## Selecting from crystals of space group I-4 by band gap

The task is to find, among 10 crystals of space group I-4, a crystal whose band gap is 1.42 eV, to within 0.07 eV. Each candidate is calculated in turn with r2SCAN+D4 in the unnamed plane-wave code. For each candidate, the volume per atom is known from earlier calculations:

\begin{tabular}{lr}
\hline
candidate & volume per atom (Å³) \\
\hline
Zn2GaPN4 & 10.48 \\
AlAgSiS4 & 21.72 \\
AlAgSiTe4 & 30.52 \\
MgAlGaSe4 & 25.19 \\
AlGaCu2S4 & 18.25 \\
MgZnGaAgS4 & 21.03 \\
InAg2BS4 & 19.98 \\
MgZnAlCuTe4 & 28.86 \\
AlGaTe5 & 31.91 \\
LiH2N & 7.69 \\
\hline
\end{tabular}

In earlier results for crystals of space group I-4, the volume per atom and the band gap have mostly moved in opposite directions, so that a larger volume per atom usually means a smaller band gap. We follow this pattern when choosing the next candidate. For the first candidate, AlGaCu2S4, the band gap is 1.77 eV. Too high. AlAgSiS4, with a larger volume per atom of 21.72 Å³, comes next. It yields 3.35 eV. With AlAgSiS4, the value moved away from the target rather than towards it. The volume per atom alone does not decide the outcome, so the search goes on. Since the value is too high, the next candidate should have a larger volume per atom. AlAgSiTe4 (30.52 Å³) is chosen and gives 1.44 eV. This matches the target within the tolerance, so this crystal is the one we were looking for.